### Crystals that contain oxygen screened for band gap

The task is to find, among 14 crystals that contain oxygen, one with a band gap of 1.613 eV, within 0.100 eV. Candidates are calculated one by one with HSE06@PBE in GPAW. These calculations start from structures already relaxed with rev-vdW-DF2.

Already known for all candidates is the mean atomic mass, listed here:

| candidate | structure | mean atomic mass (u) |
|---|---|---|
| MgSi2GeO6 | R3 | 25 |
| MgGe2SnO4 | Cm | 44 |
| LiH2NO3 | P2_1/c | 10 |
| MgPbO2 | P4/nmm | 66 |
| MgSnO2 | P2_1/m | 44 |
| CdSn3O4 | C2/m | 67 |
| CdSnO2 | P4/nmm | 66 |
| GeSnO2 | Pmm2 | 56 |
| MgSnO2 | P4/nmm | 44 |
| PbC2O4 | P-1 | 42 |
| PbO | Cmce | 112 |
| Sr2Pb2SO3 | Fmm2 | 84 |
| GeSn3O4 | P2_1 | 62 |
| Pb2O3 | Cmcm | 92 |

The choice is guided by earlier results. For crystals that contain oxygen, a higher mean atomic mass mostly means a smaller band gap.

1. We start with GeSn3O4, which gives 2.222 eV.
2. Too high. Next comes Sr2Pb2SO3, whose mean atomic mass is higher at 84 u. Its result is 1.278 eV.
3. By a linear estimate, the target corresponds to a mean atomic mass of about 76 u. Among those left, CdSn3O4 (67 u) is closest. The calculation gives 1.667 eV.

Its result meets the target of 1.613 eV. This crystal is the answer.